Screening tin-doped crystals by substitution energy

The task: among 9 tin-doped crystals, find one with a substitution energy of 0.709 eV, within 0.040 eV. Each candidate is calculated in turn with MACE-MPA-0+D3(BJ) in MACE. From earlier calculations, we already have the change in volume per atom for each candidate:

| candidate | crystal structure | defect | change in volume (%) |
|---|---|---|---|
| Al3As2P | I-4m2 | Sn-doped, cell of 30 atoms | 0.51 |
| Al4Ga2P3N3 | P3m1 | Sn-doped, cell of 48 atoms | 1.22 |
| Al2GaInN4 | I-4 | Sn-doped, cell of 32 atoms | 2.82 |
| AlGaBi2O6 | R3 | Sn-doped, cell of 40 atoms | -0.57 |
| GaAlAs2 | P3m1 | Sn-doped, cell of 48 atoms | 0.46 |
| Al6As3P2N | P31m | Sn-doped, cell of 36 atoms | 1.45 |
| InP | I-4m2 | Sn-doped, +2% biaxial strain in the (001) plane, cell of 32 atoms | -0.03 |
| In2TeSe | P6_3mc | Sn-doped, cell of 32 atoms | -0.68 |
| Ga2In2TeSe3 | P3m1 | Sn-doped, cell of 32 atoms | 0.88 |

For tin-doped crystals, earlier results help. When the change in volume per atom is larger, the substitution energy is mostly higher as well. The choice follows this trend. Candidate one is Sn-doped In2TeSe. Its calculated substitution energy is 0.231 eV. The value is below the target. Next is Sn-doped AlGaBi2O6, with a larger change in volume per atom of -0.57 %. It gives 0.428 eV. Below target, so the search turns to a larger change in volume per atom. Sn-doped InP has -0.03 % and gives 0.624 eV. By a straight line through the last two points, the target needs a change in volume per atom near 0.20 %. Sn-doped GaAlAs2 is closest, at 0.46 %, and gives 0.676 eV. That is close enough to 0.709 eV. The search ends after four runs.